Aim: to find the biaxial strain in the (0001) plane at which the Fermi velocity of CuPt (R-3m) reaches 7.47 ×10⁵ m/s, within 0.03 ×10⁵ m/s. Method: PBE calculations in CP2K. Calculations can be carried out at the following settings only: -1, -0.5, 0, +0.5 and +1 %.

First setting: 0 %. Result: 7.29 ×10⁵ m/s. Too low. To learn which direction raises it, the next run is at +0.5 %, which gives 7.12 ×10⁵ m/s. A straight line through the last two runs reaches the target at about -0.53 %. The nearest available setting is -0.5 %, which gives 7.45 ×10⁵ m/s. The value is within the tolerance, which ends the search after three runs.